The task is to find the number of layers that brings the minimum direct gap of WSe2 (P6_3/mmc) to 1.613 eV, within 0.004 eV. Each run is a calculation with LDA in GPAW 26.7.0. Each structure had first been relaxed with a different method, rev-vdW-DF2. Calculations are available only at the following settings: 1, 2, 3 and 5 layers.

The first setting is 3 layers. It gives 1.541 eV.

So far the value is too low. To learn which way to go, we calculate at 1 layer as well. This gives 1.614 eV.

That value falls within the tolerance, and the search stops here.